# A target band gap among crystals that contain phosphorus

Using VASP and HSE12, the band gap of 12 crystals that contain phosphorus is calculated one candidate at a time until a value of 2.19 eV within 0.09 eV is found. Before these calculations, the structures were relaxed with r2SCAN. For every candidate, the mean atomic mass is available in advance, as listed here.

```
candidate   structure  mean atomic mass (u)
In2AsP         P4/nmm                    84
Al2BP3          I-4m2                    26
NaLi2P        Heusler                    17
InP         rock salt                    73
MgSnAsP    I2_12_12_1                    62
ZnSnAsP    I2_12_12_1                    72
In2BP3          I-4m2                    56
In4CdP4Se         R3m                    77
Ag3PSe4        Pmn2_1                    84
CaMgSi2P4         I-4                    31
AlP         NiAs type                    29
MgSiP2          I-42d                    29
```

A trend is known from earlier results for crystals that contain phosphorus: a higher mean atomic mass mostly goes with a smaller band gap. It is applied here to guide the choice.

1. For In4CdP4Se, the first candidate, a band gap of 1.50 eV is obtained.
2. A lower mean atomic mass is sought because the last value is too low. The candidate MgSnAsP (62 u) is taken and gives 1.93 eV.
3. The last two results, joined by a straight line, point to a mean atomic mass of about 53 u. The candidate In2BP3, with 56 u, lies closest and gives 1.31 eV.
4. For In2BP3, the result departs from the target, against the expected tendency. This shows that more than the mean atomic mass is involved. The search proceeds. As the last value lies below the target, CaMgSi2P4, with a lower mean atomic mass of 31 u, follows. It yields 2.18 eV.

This crystal is therefore the one sought, and the search ends after four runs.